The target for Ag5PdSn2 (Pmm2) is a mean nearest-neighbour distance of 2.913 Å, within 0.001 Å. The setting to find is the biaxial strain in the (100) plane, and PBE calculations in CP2K 2026.2 are used for it. Calculations can be done at 0, +1, +2 and +3 % and at no other setting.

A first run at 0 % comes out at 2.916 Å. Too high on the first run, at the edge of the range. Only one direction is left to search. With +2 %, the result is 2.906 Å. Going by a straight line through the last two results, the target should be near +0.6 %. At +1 %, the nearest setting, we get 2.913 Å. That meets the target. At +1 %, the value is 2.913 Å, and the search took three runs.